Problem: at which biaxial strain in the (0001) plane does the density of InTe (R3m) reach 5.874 g/cm³, within 0.010 g/cm³? We answer this with PBE+D3(BJ) calculations in GPAW 26.7.0. Calculations are available only at the following settings: -1.2, 0, +1.2 and +2.4 %.

Starting at 0 %, the calculation yields 5.790 g/cm³. Recall that stretching a crystal usually lowers its density. The value so far being too low, the next run takes -1.2 %, and the result is 5.878 g/cm³. Since this result is within the tolerance of the target, no further run is needed.